# Screening of crystals of three elements by median optical transition energy

Calculations with HSE06 in VASP were made, one candidate at a time, to find which of 13 crystals of three elements had a median optical transition energy of 12.5 eV within 0.3 eV. The candidates, with their minimum direct gap from earlier calculations, were as follows.

```
candidate	structure	minimum direct gap (eV)
InAgSe2	I-42d	0.98
SrSnO3	I4/mcm	3.52
CdGeP2	I-42d	1.71
CaAg2S2	P-3m1	1.87
TaTlF8	Amm2	4.15
Li3NbO4	I-43m	5.65
Mg5ZnO6	P-6m2	4.60
RbCdF3	cubic perovskite	6.78
W3MoO12	I4mm	1.47
Mg5CdO6	P-6m2	3.27
ZnSiN2	Pna2_1	5.19
Mg2PN3	Cmc2_1	5.84
BaTiO3	P4mm	3.83
```

Previous results for crystals of three elements indicated that the median optical transition energy mostly rose with the minimum direct gap, those with a larger minimum direct gap having a higher median optical transition energy. The search followed this.

The search began with SrSnO3, which gave 11.1 eV. Since the value fell short of the target, TaTlF8, with its larger minimum direct gap of 4.15 eV, was taken next, giving 12.6 eV. Its result matched 12.5 eV within the tolerance, which made it the crystal looked for.